This search looked for a crystal among 11 crystals that contain niobium whose Young's modulus was 359 GPa to within 10 GPa. Each candidate was calculated separately with PET-OMAD-S in UPET.

Values of formation energy for each candidate, taken from earlier calculations, were as follows.

| candidate | structure | formation energy (eV/atom) |
|---|---|---|
| Nb2SiC | P4/mmm | -0.076 |
| TiNb2Ru3 | P4/mmm | -0.369 |
| YHf2Nb | Pmm2 | 0.213 |
| Hf2Nb5N7 | C2/m | -1.411 |
| TaNb3BiAsP2 | Pmm2 | -0.579 |
| TaNb | CsCl type | 0.003 |
| ZrTi2NbSi8 | Amm2 | -0.657 |
| ZrHf2NbN4 | Cmmm | -1.762 |
| NbWSi4 | P4/mmm | -0.509 |
| Nb4W5 | P-3m1 | -0.038 |
| ScNbSiGeTe8 | Cm | -0.376 |

The choice was guided by earlier results for crystals that contain niobium: in most of them, a higher formation energy came with a lower Young's modulus.

1. TiNb2Ru3 was calculated first and gave 185 GPa.
2. The value was too low. The search moved to a lower formation energy with Hf2Nb5N7 (-1.411 eV/atom), which gave 361 GPa.

The tolerance was met with this crystal, and the search ended.